### Screening crystals of space group Pmm2 by effective electron mass

The search covers 10 crystals of space group Pmm2. The goal is an effective electron mass of 0.196 mₑ within 0.020 mₑ, calculated for each candidate in turn with PBE in CP2K.

The table below lists the band gap of each candidate, taken from earlier calculations.

| candidate | band gap (eV) |
|---|---|
| ZrTiGe2O6 | 1.69 |
| KSn2BiO6 | 0.90 |
| ScTaSn2O6 | 1.74 |
| Zn3CdTeSe3 | 0.68 |
| Al7GaAs4P4 | 1.37 |
| YScIn2N4 | 1.21 |
| ZrHfPb2O6 | 2.21 |
| CsLaTeSe | 1.83 |
| LiZr2AlO6 | 2.23 |
| Zn3CdTe2SeS | 0.67 |

The choice follows a trend from earlier results for crystals of space group Pmm2. Where the band gap is larger, the effective electron mass is mostly larger as well.

1. First you compute ZrHfPb2O6 and get 0.315 mₑ.
2. Too high, so you choose ScTaSn2O6, whose band gap is smaller at 1.74 eV. The calculation gives 0.353 mₑ.
3. The rule of thumb fails for ScTaSn2O6, whose result lies further from the target. Other factors besides the band gap matter, and the search continues. Since the value exceeds the target, YScIn2N4 comes next, with a smaller band gap of 1.21 eV. It gives 0.191 mₑ.

That matches the target of 0.196 mₑ, and the search ends after three runs.